# Search for the biaxial strain in the (010) plane that gives Ta3CN2 (Amm2) a target volume per atom

The search concerns Ta3CN2 (Amm2): which biaxial strain in the (010) plane gives a volume per atom of 11.642 Å³, within 0.010 Å³? It is carried out with PBE in CP2K. Runs are restricted to the settings 0, +0.5, +1 and +1.5 %.

First, +1.5 % is tried, giving 11.885 Å³.

The value so far is too high. Since stretching a crystal usually gives it more volume, +1 % was run next. It gave 11.804 Å³.

A straight line through the last two runs reaches the target at about 0.00 %. The nearest available setting, 0 %, gives 11.645 Å³.

The target of 11.642 Å³ is met within the tolerance. The search is complete after three runs.